Among 15 crystals of space group R3m, I looked for one with a mean nearest-neighbour distance of 2.598 Å, within 0.040 Å. I calculated the mean nearest-neighbour distance with r2SCAN+rVV10 in VASP, one candidate at a time.

The mean atomic mass of each candidate was already known. I list it below.

| candidate | mean atomic mass (u) |
|---|---|
| ScGaN2 | 35.67 |
| NbSbN2Cl2 | 52.26 |
| Zn3GeO4 | 41.60 |
| PbSnS3 | 84.42 |
| GeSn4C3 | 72.94 |
| PdPtTe2 | 139.18 |
| TiS2 | 37.33 |
| Si2C3 | 18.44 |
| ScSbSe3 | 80.73 |
| Ge2C3 | 36.26 |
| GaInSe3 | 84.29 |
| GaBiTeSe2 | 112.85 |
| AlBN2 | 16.45 |
| HfSnPbC | 129.10 |
| BiSbSe3 | 113.53 |

For crystals of space group R3m, the earlier data suggest a pattern: the mean atomic mass and the mean nearest-neighbour distance mostly rise together. So when I needed a larger mean nearest-neighbour distance, I looked at candidates with a higher mean atomic mass.

I calculated GaBiTeSe2 first. The result was 2.789 Å. To bring the value down, I turned to a crystal with a lower mean atomic mass. That was GaInSe3, at 84.29 u, which gave 2.499 Å. From a linear estimate through the last two results, the target lies near a mean atomic mass of 94.04 u. The closest remaining candidate is PbSnS3, at 84.42 u. It gave 2.621 Å. Since this result is within the tolerance, I stopped here. This is the crystal the search was for.